# Searching among crystals that contain nickel for a chosen shear modulus

Among 14 crystals that contain nickel, I looked for one with a shear modulus of 30.36 GPa within 2.00 GPa, calculating the shear modulus with SevenNet-l3i5 in SevenNet 0.13.0 for one candidate at a time. Table 1 lists the volume per atom of each candidate, taken from earlier calculations.

```
candidate    structure  volume per atom (Å³)
Fe3CoNi5Pt3       Pmm2                 12.49
NiF2          P4_2/mnm                 11.49
Al3Ni2Rh         P-3m1                 12.66
Al5Ni2Cu2Pt       P3m1                 14.42
AlNiCuIr           R3m                 12.61
Ti2Al9NiPt3         R3                 16.49
CrFeNi4S8        F-43m                 15.28
CoNiRu2Si8         R3m                 13.93
TaNbNi6           Pmm2                 12.36
Mn4FeNiB4         C2/m                  8.98
MnFe2Ni9         P-3m1                 11.08
CoNiMoSi6         I4mm                 14.03
Y2NiPtSb2        P-4m2                 22.86
InNi3           I4/mmm                 13.00
```

Earlier results for crystals that contain nickel show that those with a larger volume per atom mostly have a lower shear modulus. I used this trend to guide the choice of candidates.

My first calculation was for Mn4FeNiB4, giving 81.06 GPa. The value exceeds the target. I therefore chose a candidate with a larger volume per atom, namely Ti2Al9NiPt3 (16.49 Å³), and obtained 30.82 GPa. With this result inside the tolerance, I identified this crystal as the one sought.